Below, the biaxial strain in the (0001) plane is varied for Y2O3 (P-3m1) until its volume per atom lies within 0.01 Å³ of 14.08 Å³. The calculations were done in VASP with revPBE. Calculations are available only at the following settings: -0.5, 0, +0.5 and +1 %.

The search begins with a run at 0 %. The result is 14.01 Å³. The value so far is too low. Since stretching a crystal usually gives it more volume, the next run moves to +1 %, which gives 14.14 Å³.

A linear estimate from the last two runs puts the target near +0.54 %. We use the closest available setting, +0.5 %, and get 14.08 Å³. With this result the target of 14.08 Å³ is met, and the search ends.